## Protocol: the biaxial strain in the (0001) plane needed for a target density of RbKAl2Ge2O8 (P3)

I want to find the biaxial strain in the (0001) plane at which RbKAl2Ge2O8 (P3) has a density of 3.224 g/cm³, within 0.008 g/cm³. For this, I run SevenNet-0 calculations in SevenNet 0.13.0. My calculations are restricted to the settings 0, +1, +2 and +3 %, so I cannot evaluate any value in between.

My first calculation is at 0 %, with a result of 3.278 g/cm³. The result so far is too high. Since stretching a crystal usually lowers its density, I move to +1 %, which gives 3.226 g/cm³. The result lies within the tolerance. I end the search after two runs.